The task is to pick out, from 9 films with (010) faces, a crystal whose electron affinity is 3.76 eV within 0.10 eV. Candidates are run one after another with PBEsol in VASP 6.6.1.

Previously calculated band gap per candidate:

| candidate | crystal structure | film | band gap (eV) |
|---|---|---|---|
| NiWO4(010) | P2/c | 5.6 Å | 0.649 |
| Sc2AlN3(010) | C2/c | 13.9 Å | 0.382 |
| ScGaN2(010) | Pmc2_1 | 17.8 Å | 1.752 |
| Ge2N2O(010) | Cc | 8.1 Å | 1.792 |
| Zn2SeS(010) | Cm | 9.7 Å | 2.081 |
| AlGaInAs3(010) | Imm2 | 6.2 Å | 0.159 |
| TeO2(010) | P2_12_12_1 | 4.9 Å | 2.995 |
| AlGa2As2P(010) | Cm | 5.9 Å | 0.228 |
| Li5BrCl4(010) | Immm | 10.3 Å | 4.939 |

For films with (010) faces, a larger band gap has mostly gone with a smaller electron affinity in earlier results. This guides the choice here.

1. The first crystal calculated is Li5BrCl4(010), giving 1.27 eV.
2. Result below target. Next candidate Zn2SeS(010), whose band gap of 2.081 eV is smaller. It gives 3.74 eV.

Match found: this is the crystal that was looked for. Search closed.